This search looked for the biaxial strain in the (010) plane that gave WMo3Te8 (Imm2) a density of 7.79 g/cm³, within 0.02 g/cm³. The density was calculated with r2SCAN+rVV10, using VASP 6.6.1. The only settings at which runs could be carried out were -2, -1, 0, +1 and +2 %.

At 0 %, the first calculation gave 8.01 g/cm³. At this point the value was too high. From physics, stretching a crystal usually lowers its density. Following this, +2 % was run next and gave 7.78 g/cm³. As this was close enough to 7.79 g/cm³, the search was finished.